## Finding the biaxial strain in the (001) plane that gives Ge4Se3S (Pm) a chosen minimum direct gap

I tried to determine the biaxial strain in the (001) plane at which Ge4Se3S (Pm) reaches a minimum direct gap of 0.982 eV, allowing a deviation of 0.020 eV. All runs were done with HSE06@PBE in GPAW 26.7.0. Before these calculations, I had relaxed the crystal structures with rev-vdW-DF2. Runs were possible only at -3, -2, -1 and 0 %, so I had to choose from these values.

I began with a run at 0 %, which gave 1.447 eV. The starting setting was already at the limit of the range, and the value was too high, so only one direction was left to search. The run with −1 % gave 1.364 eV. The value was getting closer but had not reached the target yet. I therefore tried −2 %, a bit further on, which gave 1.187 eV. From a linear estimate based on the last two runs, the target should be at about −3.2 %. I ran the closest available setting, −3 %, and got 0.994 eV. That is close enough to the target of 0.982 eV, and the search ended after four runs.